Among 15 crystals of space group P3m1, we searched for one with an elastic constant C33 of 184 GPa to within 10 GPa. Each candidate was calculated in turn with PET-OMAD-S as implemented in UPET. Previous calculations give the volume per atom of all candidates. They are summarised in the table that follows.

| candidate | volume per atom (Å³) |
|---|---|
| CaAl2SiPb | 23.65 |
| Al3BAs2P2 | 19.36 |
| GaIn3Sb4 | 33.07 |
| MoSi4C5 | 10.79 |
| AlGa5PN5 | 12.40 |
| Cd8Te3Se4S | 29.90 |
| Si4Ge3Pb2C3 | 18.19 |
| Zn6CdHgS8 | 20.57 |
| In2B2Sb3P | 23.07 |
| HfTaWN3 | 10.55 |
| Ga3As2N | 18.69 |
| GaIn2Sb3 | 32.56 |
| GaInAsN | 18.65 |
| MgHg3Te2S2 | 29.03 |
| Al4SbAs3 | 24.35 |

Earlier results for crystals of space group P3m1 show that those with a larger volume per atom mostly have a lower elastic constant C33. This trend guides the choice of candidates.

The first calculation, for HfTaWN3, gave 399 GPa. To lower the result, the next candidate needed a larger volume per atom. In2B2Sb3P, with 23.07 Å³, gave 149 GPa. The last two results define a straight line that reaches the target at a volume per atom of about 21.32 Å³. The nearest remaining candidate, Zn6CdHgS8 with 20.57 Å³, gave 137 GPa. With Zn6CdHgS8, the result moved away from the target. This shows that the volume per atom is not the whole story. To raise the result, the next candidate needed a smaller volume per atom. Si4Ge3Pb2C3, with 18.19 Å³, gave 211 GPa. From the last two results, a linear estimate puts the target at a volume per atom of roughly 19.06 Å³. Among those left, Al3BAs2P2 is nearest with 19.36 Å³. It yielded 191 GPa. It is therefore the crystal that was looked for. The search required five runs.